**Adjusting biaxial strain in the (010) plane to reach a target Fermi velocity in Nb2CN (Imm2)**

This search looks for the biaxial strain in the (010) plane that brings the Fermi velocity of Nb2CN (Imm2) to 3.36 ×10⁵ m/s within 0.01 ×10⁵ m/s. All runs use PBE in CP2K. The available settings are -1.5, 0, +1.5 and +3 %, and runs at settings in between are not possible.

At +1.5 %, the first result is 3.38 ×10⁵ m/s. That is too high, and one run does not show which way to go, so a second run follows at -1.5 %. It gives 3.56 ×10⁵ m/s.

That step went the wrong way, so the next run is at +3 %, on the other side. It gives 3.31 ×10⁵ m/s. At this point the search stops with no setting inside the tolerance. For the neighbours +1.5 % and +3 % the results enclose 3.36 ×10⁵ m/s, and the nearer one is +1.5 %, with 3.38 ×10⁵ m/s. Drawing a straight line between the two results gives about +1.9 % for the target.